What share of S replaced by Br brings the distance to the site's neighbours of As2S3 (P2_1/c) to 2.2983 Å, within 0.0300 Å? This was settled by calculations with r2SCAN+D3(BJ)-ATM, using the unnamed plane-wave code. No runs can be made at settings other than 0, 2.78, 4.17 and 8.33 %.

The search was started at 4.17 %, where 2.7877 Å was obtained. Too high a value was obtained, and one run does not show which way to go. A second run at 0 % gave 2.2922 Å. With this result the target of 2.2983 Å is reached within the tolerance, and the search was ended after two runs. By interpolation between the runs, exactly 2.2983 Å would be reached at about 0.05 %.